Sought here is the strain along [1-100] under uniaxial stress at which WMoS4 (P-6m2) attains a transverse strain of 0.16 %, within 0.03 %, as calculated with PBE+D3(BJ) in GPAW. Calculations can only be run at -2, -1, +1 and +2 %.

The search begins at -2 %, which gives 0.36 %. So far the value is too high. Since a crystal that is stretched in one direction usually shrinks across it, the next setting lies on the side that corrects this, and +1 % gives -0.18 %.

The last two runs, joined by a straight line, point to about -0.9 %. Taking the nearest setting, -1 %, gives 0.17 %. That is close enough to 0.16 %, so the search stops after three runs.